Locating a wanted density among crystals of space group R3m

The aim is to identify, among 9 crystals of space group R3m, one with a density of 4.8 g/cm³ within 0.1 g/cm³, and to this end the candidates are calculated one at a time with PBE+D3(BJ) in GPAW 26.7.0.

For all candidates the mean atomic mass is known in advance, as the following table shows.

```
candidate	mean atomic mass (u)
ZnHgTeSe	118.14
Nb3ReS8	60.12
TaMo2SbO11	44.71
InTe	121.21
Zn2NCl	45.05
MoAsBr	83.59
GaAlN2	31.18
W3MoS8	75.33
Zn2SeS	60.45
```

Previous results for crystals of space group R3m suggest a common trend: where the mean atomic mass is higher, the density is mostly higher as well, and the search draws on this.

Starting with MoAsBr, the calculation gives a density of 7.0 g/cm³. Because the value exceeds the target, GaAlN2 is tried next, since its mean atomic mass of 31.18 u is lower. It returns 4.6 g/cm³. A linear estimate based on the last two results suggests a mean atomic mass of about 35.55 u. Of the remaining crystals, TaMo2SbO11 (44.71 u) lies nearest to this, and its result is 4.8 g/cm³. The search concludes with TaMo2SbO11, which reaches 4.8 g/cm³ and so meets the target of 4.8 g/cm³ after three runs.